## Locating the biaxial strain in the (0001) plane at which Zr5Al2C3 (R-3m) reached the desired volume per atom

For Zr5Al2C3 (R-3m), the aim was to find the biaxial strain in the (0001) plane at which the volume per atom came to 15.93 Å³, to within 0.06 Å³. This was done by calculations with SevenNet-l3i5, using SevenNet. Calculations could be performed at -4.5, -3, -1.5 and 0 %, and at these settings alone.

Starting at 0 %, the calculation gave 16.68 Å³. So far the result had been too high. It is known that stretching a crystal usually gives it more volume. The search therefore moved to -1.5 %, and this gave 16.38 Å³. The change had been in the right direction but too small. A run further on, at -3 %, gave 16.08 Å³. Since the last step had moved toward the target without reaching it, the search went on to -4.5 %. This gave 15.76 Å³. The search ended without success. Between the neighbouring settings -4.5 % and -3 % the result crossed the target of 15.93 Å³, but both values lay outside the tolerance. The nearer of the two was -3 %, at 16.08 Å³, and a straight line between them gave about -3.7 % for the target.

The complete record of runs, in the order in which they were made, is given in the following table.

| strain (%) | volume per atom (Å³) |
|---|---|
| 0 | 16.68 |
| -1.5 | 16.38 |
| -3 | 16.08 |
| -4.5 | 15.76 |